**Finding the biaxial strain in the (11-20) plane that gives MgTe (wurtzite) a target minimum direct gap**

The target is a minimum direct gap of 1.96 eV for MgTe (wurtzite), with a tolerance of 0.01 eV. We vary the biaxial strain in the (11-20) plane and compute each setting with LDA in FLEUR. The crystal structures stem from an earlier relaxation with PBE. The setup permits runs at 0, +0.8, +1.6 and +2.4 %. No intermediate or further settings enter the calculation.

The first run, at 0 %, gives 2.14 eV.

An extreme setting opens the search, and its result exceeds the target. The remaining candidates therefore all lie on one side. The protocol now runs +1.6 % and records 1.96 eV. That meets the tolerance, so no further run is needed.